### A search of crystals that contain oxygen for a given effective electron mass

Which of the 15 crystals that contain oxygen has an effective electron mass of 1.29 mₑ? A result within 0.04 mₑ is accepted, and the effective electron mass is obtained for each candidate separately from SCAN calculations in VASP. Before the values were computed, the structures were relaxed with PBEsol. The minimum direct gap of each candidate is known from earlier calculations and is listed in the table below.

```
candidate  structure  minimum direct gap (eV)
Ca2Nb2O7      Cmc2_1                      3.6
ScAlO3            Cm                      4.9
NaInO2          R-3m                      2.6
Mg2SiO4        P-3m1                      5.5
Si2SnCO8       P-4m2                      3.8
YGa2InO6       P-3m1                      2.7
LaNbPb2O6      Fm-3m                      1.9
ScAlO3           R32                      5.2
ZnAlInO4         R3m                      2.3
CdSnO3          C2/m                      0.9
Ge3N2O3       Cmc2_1                      1.7
Ba2TaAlO6      Fm-3m                      4.0
GaIn3O6           R3                      2.1
Li3AsO4       Pmn2_1                      4.9
ScNbPb2O6      Fm-3m                      2.9
```

The selection is guided by earlier results for crystals that contain oxygen, in which a larger minimum direct gap mostly accompanies a larger effective electron mass.

The first candidate chosen is ScAlO3 (R32). Its effective electron mass is calculated as 1.93 mₑ. A value above the target calls for a crystal with a smaller minimum direct gap. The choice falls on Ca2Nb2O7 (3.6 eV), which yields 1.31 mₑ. The search is concluded here, as this crystal gives the required value.